Among 14 crystals of space group P4/mmm, we look for one whose volume per atom lies within 0.60 Å³ of 17.59 Å³. The calculations use SevenNet at the SevenNet-0 level, one candidate at a time.

The mean atomic mass of each candidate is already known and is listed below.

| candidate | mean atomic mass (u) |
|---|---|
| NbSbO4 | 46.4 |
| K3TaNb2O9 | 41.9 |
| Zr3AlIn2 | 88.4 |
| TaNbCo2 | 97.9 |
| CrHgPb2S4 | 99.4 |
| Ba2NbBiO6 | 67.3 |
| TaRhRu2 | 121.5 |
| KSrHf2O6 | 58.0 |
| LiNiO2 | 24.4 |
| Ba2SO | 80.7 |
| Al3NiRu2 | 57.0 |
| Sr2HfTiO6 | 49.8 |
| La2NiSiO6 | 46.1 |
| Li2TiWO6 | 34.2 |

Among crystals of space group P4/mmm, a higher mean atomic mass has mostly gone with a larger volume per atom in earlier results. The search uses this to decide which candidate to try.

First, Ba2SO is calculated, giving 28.19 Å³. As the value exceeds the target, a crystal with a lower mean atomic mass is chosen next. This is LiNiO2, at 24.4 u, and the result is 8.46 Å³. A linear estimate from the last two results suggests a mean atomic mass of roughly 50.5 u. The nearest remaining candidate is Sr2HfTiO6, at 49.8 u, which yields 13.28 Å³. Linear estimate for the mean atomic mass at the target: about 72.5 u. Nearest remaining candidate: Ba2NbBiO6, at 67.3 u, giving 16.35 Å³. After four runs, the workflow stops without finding a suitable crystal. The rule that guided the search, taken together with the values obtained, places the required mean atomic mass between 67.3 u and 80.7 u. No untried candidate lies within that interval. The nearest value came from Ba2NbBiO6, with 16.35 Å³.